The aim is to find the strain along [11-20] under uniaxial stress for which BP (wurtzite) has a density of 2.98 g/cm³, with a tolerance of 0.01 g/cm³. Each run is a calculation with PBE in GPAW 26.7.0. Keep in mind that runs exist for -3, -1.5, 0, +1.5 and +3 % only.

The search begins with a run at -3 %. The result is 3.02 g/cm³.

At this point the result is too high. It is known that stretching a crystal usually lowers its density. The search therefore continues with -1.5 %, and the value becomes 2.98 g/cm³. This is within the tolerance, so the search stops here.